Selection of a crystal with a specified mean nearest-neighbour distance from crystals that contain bismuth

It was to be determined which of 11 crystals that contain bismuth has a mean nearest-neighbour distance of 2.24 Å within 0.03 Å. Candidates were calculated one after the other using GPAW 26.7.0 at the PBEsol level. The mean atomic mass, already known for each candidate, is listed in the following table.

<table>
<tr><th>candidate</th><th>structure</th><th>mean atomic mass (u)</th></tr>
<tr><td>In2BiSbSe4</td><td>C2/m</td><td>110</td></tr>
<tr><td>AgBiSe2</td><td>P4/mmm</td><td>119</td></tr>
<tr><td>CuAuSnBi</td><td>P3m1</td><td>147</td></tr>
<tr><td>PdPtBiSb</td><td>P3m1</td><td>158</td></tr>
<tr><td>Al2InBi2As</td><td>Cm</td><td>110</td></tr>
<tr><td>SiPbBi2</td><td>R3m</td><td>163</td></tr>
<tr><td>Cd2Ge2Bi2AsP</td><td>P1</td><td>112</td></tr>
<tr><td>KSrHfBiO6</td><td>F-43m</td><td>61</td></tr>
<tr><td>Sr2Pd4BiAsP2</td><td>Amm2</td><td>95</td></tr>
<tr><td>ScBiO3</td><td>R3m</td><td>60</td></tr>
<tr><td>AlTlBi2</td><td>P4/mmm</td><td>162</td></tr>
</table>

Since, for crystals that contain bismuth, a higher mean atomic mass has mostly been accompanied by a larger mean nearest-neighbour distance in earlier results, candidates are chosen with this in view.

The first candidate was SiPbBi2, for which a mean nearest-neighbour distance of 2.86 Å was obtained. A result above the target was obtained, so Sr2Pd4BiAsP2 was selected, having a lower mean atomic mass of 95 u. The calculation gave 2.63 Å. Since the last result was too high, a candidate with a lower mean atomic mass was taken. For ScBiO3 (60 u), 2.05 Å was obtained. A linear estimate from the last two results placed the target at a mean atomic mass of about 71 u. The nearest candidate left was KSrHfBiO6 (61 u), which gave 2.23 Å. This crystal is therefore the one that was sought, and the search is ended.